# Choice of the pressure for a given volume per atom of TaSbO5 (I4mm)

We search for the pressure that brings the volume per atom of TaSbO5 (I4mm) to 17.920 Å³ ± 0.080 Å³. All runs use PET-OMat-S in UPET 0.3.1. Only the settings 0, 2.5, 5 and 7.5 GPa can be used.

First run: 0 GPa, giving 18.880 Å³.

The current result is too high. It is known that pressure lowers the volume per atom. This points to 5 GPa, which gives 18.078 Å³.

That moved toward the target but fell short. At 7.5 GPa, further on, the result is 17.677 Å³.

Between 5 GPa and 7.5 GPa there is no further setting to try. Their results enclose 17.920 Å³, yet neither is within the tolerance. The closer one is 5 GPa, at 18.078 Å³. A linear estimate places the target near 6.0 GPa.